Crystals that contain aluminium: screening by refractive index

Calculations with PBEsol in VASP 6.6.1 are made, one candidate after another, to find which of 10 crystals that contain aluminium reaches a refractive index of 3.110 within 0.020. Previous calculations have established the band gap of all candidates. The values are collected in the table that follows.

```
candidate          band gap (eV)
Al8As7P (Pmm2)             1.266
Al3AsP2 (I-4m2)            1.353
KAlTe2 (I4/mcm)            1.615
Sc2Al2InN5 (Imm2)          1.308
ZnAlGaSe4 (I-4)            1.891
Sc2AlInN4 (I-4m2)          1.341
LuAlO3 (Imma)              4.469
Al3GaAs2P2 (P3m1)          1.264
Al4GaP5 (R3m)              1.394
Sc2AlInN4 (P3m1)           1.720
```

For crystals that contain aluminium, previous results indicate that the refractive index is mostly lower where the band gap is larger. The choice of the next candidate is based on this trend. For Al8As7P, the first candidate, the calculation yields 3.071. The value lies below the target. The search therefore turns to Al3GaAs2P2, whose band gap of 1.264 eV is smaller, and obtains 3.115. The search thus ends with this crystal, whose value matches the target of 3.110 within the tolerance.